This workflow searches 10 crystals of four elements for one whose transverse speed of sound equals 1.698 km/s to within 0.060 km/s, calculating candidates one after another with SevenNet-l3i5 in SevenNet.

The following table gives the mean nearest-neighbour distance of the candidates, taken from calculations made earlier.

| candidate | structure | mean nearest-neighbour distance (Å) |
|---|---|---|
| Ba2ZnWO6 | Fm-3m | 2.1745 |
| TaVSiC | R3m | 2.2112 |
| VFeNi3Pd3 | P-4m2 | 2.5867 |
| AlGa2Sb2As | P3m1 | 2.5853 |
| TiV2MoN4 | P-3m1 | 2.1106 |
| Ga3In3Te5Se | Pm | 2.9493 |
| Ga2In2Sb3P | R3m | 2.6218 |
| Mg4ScNbO8 | I-4 | 1.9209 |
| Y2Sc3InN6 | P3m1 | 2.3270 |
| AlGa3Ag4Se8 | C2 | 2.5029 |

Since, among crystals of four elements, the transverse speed of sound has mostly been lower where the mean nearest-neighbour distance is larger, the workflow takes this into account when choosing the next candidate.

1. Beginning with AlGa2Sb2As, the workflow obtains a transverse speed of sound of 2.041 km/s.
2. Since the result lies above the target, a crystal with a larger mean nearest-neighbour distance is taken next: Ga2In2Sb3P, at 2.6218 Å, which gives 1.871 km/s.
3. This is too high, so the next candidate should have a larger mean nearest-neighbour distance. The choice is Ga3In3Te5Se, whose mean nearest-neighbour distance is 2.9493 Å, and it gives 1.727 km/s.

With this value the crystal meets the requirement, and no further candidates need to be calculated.